### Tuning the strain normal to the plane of ZnO (wurtzite) by biaxial strain in the (10-10) plane

At which biaxial strain in the (10-10) plane does the strain normal to the plane of ZnO (wurtzite) reach −1.150 %, within 0.300 %? This was determined by r2SCAN calculations in VASP. Calculations are available only at -2.4, -1.2, +1.2 and +2.4 %.

A first calculation at −2.4 % gives a value of 2.922 %.

So far the value is too high. It is known that a crystal that is stretched in a plane usually gets thinner across it. The search therefore continues with −1.2 %, and the result is 1.473 %.

According to a straight line through the last two values, the target should be met at roughly +1.0 %. The run at +1.2 %, the nearest setting available, gives −1.295 %.

This agrees with the target of −1.150 % within the tolerance, and the search ends after three runs.